## Target band gap among films that contain zinc

Which of 13 films that contain zinc has a band gap of 2.2 eV within 0.1 eV is determined by PBE calculations in VASP 6.6.1, one candidate at a time. Earlier calculations give the mean nearest-neighbour distance of each candidate, listed below.

| candidate | crystal structure | film | mean nearest-neighbour distance (Å) |
|---|---|---|---|
| Mg2Zn(001) | C2/c | 12.4 Å | 2.9272 |
| MnZn3(0001) | P6_3/mmc | 8.7 Å | 2.6722 |
| ZnNi(110) | P4/mmm | 9.6 Å | 2.4920 |
| CaMg2ZnO4(001) | – | 9 Å, Ca at the surface | 2.1028 |
| Zn3Ag(11-20) | P-6m2 | 4.3 Å | 2.6202 |
| MgZn2HgO4(11-20) | P3m1 | 6.7 Å | 1.9551 |
| Mg2ZnO3(010) | Immm | 4.3 Å | 2.1222 |
| MgZnO2(100) | Pmn2_1 | 5.0 Å | 1.9217 |
| Zn4S3O(10-10) | – | 13 Å, O at the surface | 2.1955 |
| MnZnNi2(110) | – | 8 Å, Mn at the surface | 2.4935 |
| MgZn2CdO4(010) | Cm | 6.8 Å | 1.9608 |
| Zn3TeSeS(11-20) | P3m1 | 8.2 Å | 2.4041 |
| ZnSnN2(11-20) | R3m | 5.1 Å | 1.9823 |

Earlier results for films that contain zinc show that those with a larger mean nearest-neighbour distance mostly have a smaller band gap, which guides the choice.

MnZnNi2(110) comes first and gives 0.0 eV. Too low, so we move to a smaller mean nearest-neighbour distance: MgZnO2(100), with 1.9217 Å, gives 2.2 eV. This is within tolerance of the target, 2.2 eV, so this crystal is the one sought. The search took two runs.